## Mean nearest-neighbour distance of SiGe (Pm) as a function of share of Ge replaced by Sn

Target: a mean nearest-neighbour distance of 2.473 Å for SiGe (Pm), within 0.006 Å. Setting varied: share of Ge replaced by Sn. Method: PBE in VASP. For this question, the choice is limited to 0, 25, 50, 75 and 100 %, since those are the only settings at which runs are possible.

Run 1 is at 25 % and yields 2.426 Å. This falls short of the target, but the direction of change is not yet known. A run at 50 % gives 2.453 Å. A linear estimate from the last two runs puts the target near 69 %. We run at 75 %, the closest available setting, and get 2.476 Å. This falls inside the tolerance, so no further runs are needed. In total the search took three runs.